**Maximum gap near the Fermi level of Ca3SiO (Imma) as a function of share of O replaced by S, and where it meets the target**

We want to know at which share of O replaced by S the maximum gap near the Fermi level of Ca3SiO (Imma) comes to 0.70 eV, give or take 0.06 eV. The calculations were done with r2SCAN in the unnamed code. Keep in mind that we can run it at 0, 8.33, 12.5 and 25 %, and at no other setting.

At 0 %, the first calculation gave 0.29 eV. Next comes 8.33 %, with a result of 0.45 eV. The reason for this choice is that the first run, at an end of the available settings, gave a value that was too low, which leaves only one side open. Drawing a straight line through the last two results puts the target at roughly 21.3 %. The closest setting I could use was 25 %, and it gave 0.81 eV. The target lies between the results at 8.33 % and 25 %, so the next run was at 12.5 %, in between. It gave 0.52 eV. The closest result comes from 25 %, at 0.81 eV, and it still lies outside the tolerance. The target of 0.70 eV sits between the results for 12.5 % and 25 %, two neighbouring settings, and a straight line between those results would reach it at about 20.3 %.